Searching crystals that contain titanium for a target density of states near the Fermi level

We are looking for a crystal among 13 crystals that contain titanium whose density of states near the Fermi level is 0.52 states/eV per atom, give or take 0.03 states/eV per atom. Each candidate is calculated separately with TPSS in Quantum ESPRESSO. Before running these calculations, we relaxed all structures with r2SCAN.

We already know the mean atomic mass of all candidates. Here it is:

| candidate | structure | mean atomic mass (u) |
|---|---|---|
| TiTaCo2Ru2 | Imm2 | 91.47 |
| TiH | P4_2/mmc | 24.44 |
| BaTiS3 | cubic perovskite | 56.28 |
| TiMoCN | P3m1 | 42.46 |
| Ti2Si | P-62m | 41.27 |
| Ti2TaW3 | P3m1 | 138.03 |
| TiWSi2 | Pmn2_1 | 71.97 |
| Ti2PtSi2 | P4/mbm | 69.40 |
| TiSi | Pnma | 37.98 |
| ZrHfTi2N4 | Cmmm | 52.68 |
| ZrHfTiRuN4 | P2/m | 59.33 |
| ZrTi2MoSi4 | C2/m | 49.41 |
| TiH2 | rutile | 16.63 |

For crystals that contain titanium, earlier results suggest that the mean atomic mass and the density of states near the Fermi level rise together: a higher mean atomic mass mostly means a higher density of states near the Fermi level. The choice of candidate follows this rule.

1. We start with TiTaCo2Ru2, which gives 1.22 states/eV per atom.
2. Too high. We pick TiH2, whose mean atomic mass is lower at 16.63 u, and obtain 0.33 states/eV per atom.
3. A linear estimate from the last two results points to a mean atomic mass of roughly 32.61 u. The closest candidate left is TiSi, at 37.98 u, which gives 0.30 states/eV per atom.
4. The result for TiSi breaks the rule of thumb, a reminder that the mean atomic mass is not the only factor. The search continues. We are below the target. The next crystal, ZrHfTiRuN4, has a higher mean atomic mass (59.33 u) and gives 0.66 states/eV per atom.
5. Drawing a straight line through the last two points, we expect the target near a mean atomic mass of 51.03 u. We pick ZrTi2MoSi4 (49.41 u), the nearest remaining, and get 0.54 states/eV per atom.

This crystal meets the target of 0.52 states/eV per atom within the tolerance, so we stop after five runs.